**BAs (zinc blende): solving for the share of B replaced by Ga that yields a given effective hole mass**

The question here is at which share of B replaced by Ga the effective hole mass of BAs (zinc blende) reaches 0.11 mₑ, within 0.01 mₑ. We answer it with PBE calculations in GPAW 26.7.0. The settings available for a run are 0, 25, 50 and 75 %, and nothing in between.

Running at 50 % first, we obtain 0.14 mₑ. We are above the target, but one run does not give us a slope. At 25 %, the next run gives 0.20 mₑ.

The last step went the wrong way, so we turn around and try 75 %, on the other side. It gives 0.11 mₑ. This is within the tolerance of the target, so the search stops here.

For reference, here are all of the runs from this section in the order they were made.

| share replaced (%) | hole mass (mₑ) |
|---|---|
| 50 | 0.14 |
| 25 | 0.20 |
| 75 | 0.11 |